The question is at which share of Ti replaced by Zr the lattice parameter a of TiSe2 (single layer) reaches 3.4771 Å, within 0.0100 Å. I answered it with PBEsol calculations in GPAW. Runs are restricted to the following settings: 0, 25, 50, 75 and 100 %.

At 50 %, the first calculation gives 3.6068 Å.

The value is above the target. With a single point the direction is unknown, so I tried 0 % next, which gives 3.4762 Å.

With this result inside the tolerance, the search is complete after two runs.